Target volume per atom within crystals of space group I4/mmm: candidate search

Among 13 crystals of space group I4/mmm, one with a volume per atom of 16.978 Å³ within 0.700 Å³ is searched for. Each candidate is calculated in turn with vdW-DF-C09 using SIESTA 5.4.2. The candidates are listed with their known mean atomic mass.

```
candidate  mean atomic mass (u)
Li2PdH2                   24.46
PdP2                      56.12
TiAl3                     32.20
PdAs2                     85.42
TaAs2                    110.26
Li2Mg                     12.73
Sr2SiO4                   38.19
Cd5Te4S                  110.45
Pb5Te4S                  157.85
LaNi2Ge2                  80.31
Al2Mo                     49.97
SrCo2P2                   53.49
Cu2PdH2                   47.11
```

In choosing among the candidates, use is made of the observation that, for crystals of space group I4/mmm, a higher mean atomic mass mostly goes with a larger volume per atom.

1. For Cu2PdH2, the first candidate, the volume per atom comes out as 8.636 Å³.
2. Since the value is too low, TaAs2 is calculated next for its higher mean atomic mass of 110.26 u. The result is 16.804 Å³.

This crystal is therefore the one that was sought, and the search ends.